Which pressure gives NbWMoSi6 (Imm2) the right lattice parameter c

So, for NbWMoSi6 (Imm2): which pressure brings its lattice parameter c to 9.5825 Å, to within 0.0060 Å? We'll work it out with r2SCAN, using VASP 6.6.1. Keep in mind that the choices are 0, 2, 4 and 8 GPa. We can't do a run at any other setting.

Our first run is at 0 GPa, and it comes out at 9.7078 Å. We know that pressure usually shortens the lattice parameters. With the current value too high, the sensible next step is 2 GPa, and that gives 9.6748 Å. A linear estimate based on the last two runs says about 7.6 GPa. The nearest setting we have is 8 GPa, giving 9.5838 Å. We can stop here. At 8 GPa the value is 9.5838 Å, which meets the target of 9.5825 Å, after three runs.